The aim was to find the strain along [110] under uniaxial stress that brings the volume per atom of PdSe (P4_2/m) to 20.612 Å³, within 0.006 Å³. The calculations used CHGNet 0.3.0 in the chgnet package. The calculations are limited to -3.6, -2.4, -1.2 and 0 %.

The initial run at 0 % resulted in 20.641 Å³.

So far the result is too high. It is known that stretching a crystal usually gives it more volume. The search therefore moves to -1.2 %. There the value is 20.615 Å³. This lies within the tolerance of the target value. No further runs are needed.